## Screening crystals that contain calcium for a target minimum direct gap

The question is which of 13 crystals that contain calcium has a minimum direct gap of 2.4 eV, within 0.1 eV. I calculate the minimum direct gap with LDA in GPAW, one candidate at a time. The geometries come from an earlier relaxation with PBEsol.

For each candidate I already have the mean atomic mass:

| candidate | mean atomic mass (u) |
|---|---|
| Ca2ZnWO6 (Fm-3m) | 42.5 |
| K2CaF4 (I4/mmm) | 27.8 |
| BaCaZr2O6 (Amm2) | 45.6 |
| Ca3AsN (Pnma) | 41.8 |
| CaSe (P6_3/mmc) | 59.5 |
| BaCaTi2O6 (Fm-3m) | 36.9 |
| Ca2ZnMoO6 (I4/m) | 33.7 |
| CaCdC2O6 (R-3) | 27.3 |
| Ca3Nb4Pb3S16 (C2/m) | 62.6 |
| CaZnSi2O6 (C2/c) | 25.8 |
| SrCaTi2O6 (P4/mmm) | 31.9 |
| Ca4Bi2O (I4/mmm) | 84.9 |
| Ca2TaBiO6 (C2/m) | 56.6 |

Earlier results for crystals that contain calcium show that those with a higher mean atomic mass mostly have a smaller minimum direct gap. This relation guides the choice among the candidates.

The first candidate is CaCdC2O6, with a minimum direct gap of 4.3 eV. Since the result is above the target, I picked a crystal with a higher mean atomic mass: BaCaZr2O6, at 45.6 u. It gives 3.6 eV. The value lies above the target, which points to a higher mean atomic mass. The next candidate is CaSe, with 59.5 u, and it yields 2.3 eV. This crystal meets the criterion, so I stopped after three runs.